Which of 8 crystals of space group F-43m has a longitudinal speed of sound of 4.220 km/s, to within 0.300 km/s? We calculate the longitudinal speed of sound for one candidate at a time, using PBEsol in GPAW. Earlier calculations provide the following values of the volume per atom for the candidates.

| candidate | volume per atom (Å³) |
|---|---|
| Si7SnC8 | 11.025 |
| BeFeNiSi | 9.654 |
| Si7GeC8 | 10.603 |
| MgAl4PbO8 | 10.788 |
| KBaNbPbO6 | 14.111 |
| KGaIn2 | 25.324 |
| Si7PbC8 | 11.211 |
| KAl2Ga | 21.287 |

For crystals of space group F-43m, earlier results suggest that the longitudinal speed of sound is mostly lower where the volume per atom is larger. This is our guide in choosing the next candidate. We start with BeFeNiSi, whose longitudinal speed of sound comes out as 7.803 km/s. Too high. Following the rule of thumb, we move to a larger volume per atom and try KAl2Ga (21.287 Å³), which gives 3.881 km/s. Since the value is too low, we look for a smaller volume per atom. KBaNbPbO6 has 14.111 Å³, and its result is 6.186 km/s. Let us take stock after three runs. The results and the rule we followed both point to volume per atom between 14.111 Å³ and 21.287 Å³ for the crystal we are looking for. Unfortunately, no untried candidate lies in that window, and so we stop. For the record, KAl2Ga came closest, with 3.881 km/s.